Question: which of 12 crystals that contain cobalt has a maximum atomic spin moment of 0.93 μB, within 0.05 μB? The maximum atomic spin moment is calculated with revPBE in Quantum ESPRESSO, one candidate at a time. The geometries come from a prior relaxation with PBE. The density of states near the Fermi level of each candidate is known from earlier calculations and listed below.

| candidate | DOS within 0.2 eV of the Fermi level (states/eV per atom) |
|---|---|
| Co2NiIr (Pmm2) | 1.023 |
| V4CoNiPt2 (Pm) | 0.910 |
| AlCoNi (half-Heusler) | 1.542 |
| Ba2TaCoO6 (P4/mmm) | 0.277 |
| Co2NiRh (Pmm2) | 0.969 |
| AlCo6Mo (P-6m2) | 1.129 |
| FeCo2Te4 (C2/m) | 0.732 |
| Co4AgRh (P-6) | 0.820 |
| CoIrBi2O6 (P4mm) | 0.682 |
| Co2NiRu (Pmm2) | 1.192 |
| FeCoMo4B4 (P4/m) | 0.556 |
| VCo2Sn (Heusler) | 0.966 |

Earlier results for crystals that contain cobalt show that those with a higher density of states near the Fermi level mostly have a smaller maximum atomic spin moment. This guides the choice.

First candidate: Ba2TaCoO6, with 2.42 μB.

The value exceeds the target, so the choice moves to a higher density of states near the Fermi level. Co2NiRu (1.192 states/eV per atom) gives 1.83 μB.

To lower the result, the next crystal has a higher density of states near the Fermi level: AlCoNi, 1.542 states/eV per atom, giving 0.90 μB.

The search is over: this is the crystal sought. Total: three runs.